We determine, through calculations with SG4 in VASP 6.6.1, the pressure at which the band gap of H2C5S2BrN2 (P2_1/c) equals 1.223 eV within 0.005 eV. Before these calculations, the structures had been relaxed with r2SCAN+D3(BJ). Runs were possible at 0, 1, 2, 3 and 4 GPa and at no other settings, which limits the question to these points.

We begin at 2 GPa, which yields 1.235 eV. Since the value is too high and one point gives no direction, we try 4 GPa next, which yields 1.208 eV. The straight line through the two latest points crosses the target at about 2.9 GPa, and the nearest available setting, 3 GPa, yields 1.223 eV. This meets the target of 1.223 eV within the tolerance, and the search stops.